Adjusting share of Sb replaced by Bi to reach a target band gap for Li3Sb (Fm-3m)

This search looks for the share of Sb replaced by Bi at which the band gap of Li3Sb (Fm-3m) equals 0.741 eV within 0.020 eV. Each run is a WC calculation in GPAW. Before these calculations, I relaxed the crystal structures with PBEsol. Runs are possible at 0, 33.3, 66.7 and 100 %, and at no settings outside this list.

The first run, at 66.7 %, gives 0.523 eV. This is too low. To learn which way to move, I run a second point at 100 %, which gives 0.439 eV. The last change made things worse, so I switch to 33.3 % on the opposite side. The result is 0.626 eV. Moving the same way again, I run at 0 %, since the last step did not go far enough. The result is 0.748 eV. This meets the target: 0 % gives 0.748 eV. I needed four runs.